Which of 9 films with (001) faces that contain sulfur comes to an ionisation energy of 4.800 eV, within 0.080 eV? Calculations with LAK in VASP, made one candidate at a time, answer this. I took the structures from an earlier relaxation with PBEsol. The band gap of each candidate is known from earlier calculations and is listed in the following table.

| candidate | crystal structure | film | band gap (eV) |
|---|---|---|---|
| SrS(001) | – | 15 Å, Sr at the surface | 3.061 |
| SnS2(001) | Fd-3m | 10.4 Å | 1.398 |
| Sr3Pb2S5(001) | – | 15 Å, Pb at the surface | 1.754 |
| BaSeS3(001) | P2_1/m | 13.6 Å | 1.606 |
| Ge3Sn3S4O8(001) | – | 8 Å, S at the surface | 1.018 |
| CdS(001) | rock salt | 13.6 Å | 0.850 |
| Sr3Cd2S5(001) | – | 15 Å, Cd at the surface | 1.127 |
| Sr3Zn2S5(001) | – | 15 Å, Zn at the surface | 0.811 |
| PbS(001) | rock salt | 11.8 Å | 1.889 |

Earlier results show a tendency among films with (001) faces that contain sulfur: a larger band gap mostly goes with a lower ionisation energy. This served as a guide for the choice.

A first calculation for CdS(001) gave 5.377 eV. To bring the value down, I chose SnS2(001), whose band gap is larger at 1.398 eV. Its result was 6.267 eV. The result for SnS2(001) moved away from the target, against the rule of thumb, so the band gap is not all that counts. With the result too high, a larger band gap was called for, and SrS(001) (3.061 eV) came next, giving 4.873 eV. This crystal is the one that was sought, and the search ended after three runs.